### Which of the crystals of three elements has the wanted elastic constant C13?

I have 12 crystals of three elements to choose from and want one with an elastic constant C13 of 97.5 GPa, within 4.0 GPa. The elastic constant C13 is calculated with SevenNet-0 in SevenNet, candidate by candidate. From earlier calculations I already know the volume per atom of each candidate:

| candidate | volume per atom (Å³) |
|---|---|
| YAlO3 (R32) | 11.70 |
| ZnCo2Si (P4/mmm) | 11.37 |
| Pb2TeO (R-3m) | 25.94 |
| HfTiC2 (R3m) | 14.64 |
| Li7HfO6 (R3) | 9.99 |
| In5As4P (I-4) | 28.85 |
| HfSiSe4 (P-4m2) | 22.55 |
| Ge3Te2Se (I4/mmm) | 25.86 |
| Mg2Zn3O5 (I-4m2) | 12.37 |
| CuScO2 (R-3m) | 13.05 |
| Fe4SbP (P4mm) | 13.30 |
| Ga2Ni2Sn (P4/mbm) | 15.00 |

Earlier results on crystals of three elements link a larger volume per atom to a lower elastic constant C13 in most cases, and I rely on that when picking candidates.

My first calculation is for Fe4SbP, and it gives 93.0 GPa. To bring the value up, I go to a crystal with a smaller volume per atom: CuScO2 (13.05 Å³). It gives 96.9 GPa. That matches the target of 97.5 GPa, and I stop after two runs.